Screening crystals that contain zinc by electronic permittivity

Which of 11 crystals that contain zinc has an electronic permittivity of 5.081, within 0.200? The electronic permittivity is calculated one candidate at a time with PBEsol in Quantum ESPRESSO.

For each candidate, the band gap from earlier calculations is shown in the table.

| candidate | structure | band gap (eV) |
|---|---|---|
| ZnBeS2 | P3m1 | 2.94 |
| MgZnS2 | P3m1 | 2.39 |
| MgZnS2 | P-4m2 | 2.56 |
| Zn3Se2S | P3m1 | 1.33 |
| ZnCd2F6 | P-3m1 | 2.78 |
| Mg3ZnCd2Se3S3 | P31m | 1.53 |
| MgZn2O3 | P-3m1 | 1.90 |
| Zr2TiZn3N6 | P31m | 1.73 |
| SrZnNF | P4/nmm | 1.37 |
| Zn3CdF8 | C2/m | 3.04 |
| Zn3SiGe2C3S3 | P31m | 1.36 |

Earlier data on crystals that contain zinc show a trend. A larger band gap mostly comes with a lower electronic permittivity. First candidate: SrZnNF. Result: 5.542. The result exceeds the target. We move to Mg3ZnCd2Se3S3, with a larger band gap of 1.53 eV, and get 5.627. This goes against the rule of thumb: Mg3ZnCd2Se3S3 moved the value away from the target. So the band gap alone does not decide it. We continue. To bring the value down, a crystal with a larger band gap is chosen. This is Zr2TiZn3N6 (1.73 eV), which gives 9.665. For Zr2TiZn3N6, the value moved the wrong way. The band gap is therefore not the only factor. The search goes on. To bring the value down, a crystal with a larger band gap is chosen. This is Zn3CdF8 (3.04 eV), which gives 2.618. Drawing a straight line through the last two results gives a band gap near 2.58 eV. Next is MgZnS2 (P-4m2), with 2.56 eV. It gives 5.050. That is within the tolerance, so this crystal is the one sought. The search took five runs.